We search 10 crystals of space group P3m1 for a Fermi velocity of 6.507 ×10⁵ m/s, allowing a tolerance of 0.200 ×10⁵ m/s. Each candidate is treated individually with VASP at the MS2 level. The crystal structures were relaxed beforehand with PBEsol.

The table below lists the previously known mean atomic mass of each candidate.

| candidate | mean atomic mass (u) |
|---|---|
| Mn2NCl | 39.8 |
| MnMoSeS | 65.5 |
| InAgAu2 | 154.2 |
| InBSb2 | 92.3 |
| MnCrSeS | 54.5 |
| CoHgSeO | 88.6 |
| MnWSeS | 87.5 |
| Ni2RhMo | 79.1 |
| MnBiSeS | 93.7 |
| InAuSb2 | 138.8 |

For crystals of space group P3m1, prior data suggest that the mean atomic mass and the Fermi velocity rise together: a higher mean atomic mass mostly coincides with a higher Fermi velocity. This relation is used to guide the search.

The search starts with Ni2RhMo, which gives 2.620 ×10⁵ m/s. This result is too low, so a crystal with a higher mean atomic mass is chosen next: InAuSb2, with a mean atomic mass of 138.8 u. It gives 6.575 ×10⁵ m/s. With this result, the desired crystal has been found after two runs in total.